The task is to find the biaxial strain in the (001) plane that brings the minimum direct gap of SnSiO4 (Pmn2_1) to 1.58 eV within 0.01 eV. To this end, calculations were performed with vdW-DF-C09 in SIESTA 5.4.2. Calculations can be carried out only at the following settings: -1, -0.5, 0, +0.5 and +1 %.

The initial run was made at -1 % and produced 1.70 eV.

The first run used the setting at one end of the range, and its value came out too high. That leaves only the settings on one side, so 0 % is tried next. It gives 1.62 eV.

A linear estimate from the last two results places the target at about +0.50 %. The run was made at +0.5 %, the closest setting available, and yielded 1.58 eV.

This lies within the tolerance of the target, and the search is concluded after three runs.